Biaxial strain in the (100) plane as a control on the density of TiTaSi4 (P2/c)

I now ask what biaxial strain in the (100) plane brings the density of TiTaSi4 (P2/c) to 6.75 g/cm³, allowing a tolerance of 0.02 g/cm³. To find out, I carried out a series of HSE06 calculations in the unnamed plane-wave code. Calculations are available only at the following settings: -1.5, -0.75, 0, +0.75 and +1.5 %.

The first run, at 0 %, gives 6.68 g/cm³. It is known that stretching a crystal usually lowers its density. With the current value too low, this points me towards −0.75 %, where the result is 6.76 g/cm³.

With this result inside the tolerance, no further runs are needed. The search took two runs. An interpolation between the runs puts the setting for exactly 6.75 g/cm³ at roughly −0.656 %.